### Screening of crystals that contain nitrogen for a specified band gap

This memo sets out a search among 10 crystals that contain nitrogen for a band gap of 1.45 eV within 0.08 eV, calculating one candidate at a time with WC in Quantum ESPRESSO. The crystal structures were relaxed beforehand with PBEsol. Known values of mean atomic mass for the candidates are as follows.

```
candidate   structure  mean atomic mass (u)
YGaN2            R-3m                    47
HfTa2Nb2N5       I4mm                    80
SiGeN2O            Cm                    29
Y2AlInN4         P3m1                    47
AlGaSbN          P3m1                    58
B3P2N            P3m1                    18
YAl3N4           R-3m                    28
YIn3N4           R-3m                    61
Zr3Si3N8          P-6                    34
In2AsN            R3m                    80
```

The selection draws on earlier results for crystals that contain nitrogen, in which a higher mean atomic mass has mostly been accompanied by a smaller band gap.

Zr3Si3N8 was calculated first and gives 2.03 eV.

The value exceeds the target. We therefore moved to YGaN2, whose mean atomic mass is higher at 47 u, and obtained 1.45 eV.

That matches the target of 1.45 eV, so this is the crystal being looked for.